Suppose we need the lattice parameter c of Ti3Co2Si3 (Cmcm) to be 11.9737 Å, within 0.0200 Å. Calculations with SevenNet-l3i5 in SevenNet 0.13.0 tell us which share of Ti replaced by Mo achieves this. Calculations are available only at the following settings: 0, 33.3, 66.7, 83.3 and 100 %.

We begin at 33.3 % and obtain 12.1593 Å.

Being above the target, this result calls for a second run to find the trend. At 66.7 % we obtain 11.9746 Å. Since this agrees with 11.9737 Å within the tolerance, the search is complete after two runs.